Which of 17 crystals that contain zirconium has a minimum direct gap of 0.57 eV, within 0.10 eV? The minimum direct gap is calculated with PBE in VASP 6.6.1 for one candidate at a time. Earlier calculations give the following values of mean nearest-neighbour distance for the candidates.

```
candidate           mean nearest-neighbour distance (Å)
ZrGeTe4 (Cmc2_1)                                  2.763
LiScZrHfO6 (I-4)                                  2.140
Mg2ZrTiO6 (I4/m)                                  2.025
BaZr2PbO6 (P4/mmm)                                2.275
Zr3HfSe8 (Pmm2)                                   2.688
SrZr2PbO6 (Pmm2)                                  2.162
ZrHf2SiO8 (Cmm2)                                  1.935
Zr2PdPtSiGe (Pmm2)                                2.648
ZrAlAg2BO6 (R3m)                                  1.797
Zr2SiGeO8 (R3m)                                   1.735
Zr2HfO6 (Immm)                                    2.202
ZrSO (P4/nmm)                                     2.384
ZrGeO3 (Amm2)                                     1.958
ZrGeO4 (I-4m2)                                    1.952
Zr2HfGeS8 (C222)                                  2.470
LiZr2AsO6 (P4/mmm)                                2.205
Zr3SiO8 (Amm2)                                    1.922
```

For crystals that contain zirconium, earlier results indicate that minimum direct gaps mostly fall as mean nearest-neighbour distances rise. Candidates are chosen accordingly.

Candidate 1, Zr2HfO6: minimum direct gap 3.57 eV. A candidate with a larger mean nearest-neighbour distance should bring the value down. The next one is ZrGeTe4, whose mean nearest-neighbour distance is 2.763 Å, and it gives 0.54 eV. This crystal is the one sought. Search complete.